### NbMoN2 (P-6m2): the pressure for a given volume per atom

At which pressure does the volume per atom of NbMoN2 (P-6m2) reach 10.35 Å³, within 0.01 Å³? Calculations with MACE-MPA-0 in MACE 0.3.16 answer this. Runs are possible only at 0, 2.5, 5, 7.5 and 10 GPa.

The first run is at 0 GPa and gives 10.45 Å³.

So far the value is too high. It is known that pressure lowers the volume per atom. This points to 5 GPa as the next setting. The result is 10.33 Å³.

The target lies between the results at 0 GPa and 5 GPa. So the next run is at 2.5 GPa, between them. It gives 10.39 Å³.

The search ends without a match. Between the neighbouring settings 2.5 GPa and 5 GPa, the results bracket 10.35 Å³. Neither is close enough. The best is 5 GPa, with 10.33 Å³. A straight line puts the target at about 4.2 GPa.

All runs are listed below in the order they were made.

```
pressure (GPa)  volume per atom (Å³)
0                              10.45
5                              10.33
2.5                            10.39
```